**A search among crystals of space group I-4m2 for a given band gap**

Which of 15 crystals of space group I-4m2 has a band gap of 1.543 eV, within 0.100 eV? The band gap is calculated with LAK in VASP 6.6.1, one candidate at a time. The calculations used structures previously relaxed with PBEsol. For every candidate, the mean atomic mass is known in advance, as listed here.

```
candidate,mean atomic mass (u)
HfSiO4,45.10
NbInSi2O8,32.66
GeBiSbSe4,102.75
Hf4CN2,107.71
Al3SbAs2,58.76
LuMnCoSi2,69.00
YSc2AlN4,32.73
GeSb2S4,63.48
ScTaO4,48.32
Zn2CdSe2S,72.20
La3Ti2N3O4,51.54
In2BAsP2,62.89
MgZn2Se2S,57.51
Al2InSb3,89.01
HfNbO4,55.90
```

In earlier results for crystals of space group I-4m2, the band gap is mostly smaller when the mean atomic mass is higher. This relation is used to select the next candidate.

The search starts with NbInSi2O8, which gives 3.508 eV. This is above the target, so the next candidate has a higher mean atomic mass: In2BAsP2, with a mean atomic mass of 62.89 u. It gives 0.456 eV. A straight line through the last two results puts the target at a mean atomic mass of about 52.12 u. Of the remaining candidates, La3Ti2N3O4 comes nearest (51.54 u) and gives 1.579 eV. At 1.579 eV, the result for La3Ti2N3O4 meets the target. In total, three runs were made.